The aim is to find the biaxial strain in the (10-10) plane at which TaNbCN (P3m1) has a volume per atom of 13.86 Å³, to within 0.01 Å³. Calculations were carried out with revPBE in SIESTA 5.4.2. Calculations are available only at -3.6, -2.4, -1.2 and 0 %.

Starting at -1.2 %, the calculation returns 13.78 Å³. The result up to this point is too low. Given that stretching a crystal usually gives it more volume, the setting 0 % is taken next, and it gives 13.86 Å³. This value meets the target within the tolerance, and the search is therefore complete.